Searching crystals that contain nickel for a given longitudinal speed of sound

To find which of 13 crystals that contain nickel reaches a longitudinal speed of sound of 6.49 km/s (within 0.10 km/s), I calculated candidates one after the other using MACE-MPA-0 in MACE.

Earlier calculations already give the mean nearest-neighbour distance of every candidate, listed below.

```
candidate     structure  mean nearest-neighbour distance (Å)
Ti3Co2NiSi3        Amm2                                 2.42
InNi2Ag           P-6m2                                 2.60
ZrNiRuSi2         I-4m2                                 2.45
YFeNi3Cu          P-6m2                                 2.51
Co3Ni3PtW         P-4m2                                 2.54
Al3Ni        Cu3Au type                                 2.69
Zr7NiSi8             Pm                                 2.55
NiCu2Pt             R3m                                 2.56
Ni2AgAu            Pmm2                                 2.72
TiNiPt2Si4           Pm                                 2.43
Zr4CoNi3Si4          Pm                                 2.49
Fe3Co2Ni           P2/m                                 2.47
CoNiRuSi6          P3m1                                 2.34
```

Among crystals that contain nickel, a larger mean nearest-neighbour distance has mostly gone with a lower longitudinal speed of sound in earlier results. That steered which candidate I picked next.

The first candidate was Ti3Co2NiSi3, and its longitudinal speed of sound came out as 7.17 km/s. The value was above the target. Going to a larger mean nearest-neighbour distance meant Zr4CoNi3Si4, at 2.49 Å, which gave 6.42 km/s. Since this is within the tolerance, this crystal is the answer, found after two runs.